Tuning the isotopically pure lattice thermal conductivity at 300 K of LiCoO2 (R-3m): a search over pressure

Runs with PBEsol in Quantum ESPRESSO 7.5 are used to determine the pressure at which LiCoO2 (R-3m) has an isotopically pure lattice thermal conductivity at 300 K of 33.5 W/(m K), within 0.5 W/(m K). Runs can be carried out at 0, 1.5, 3 and 6 GPa, and nowhere in between.

At 0 GPa, the first calculation gives 28.8 W/(m K). With the first result too low at an end of the range, only one side of the settings was left to try. Setting 3 GPa came next and yielded 33.4 W/(m K). This meets the target within the tolerance, so the search is complete after two runs.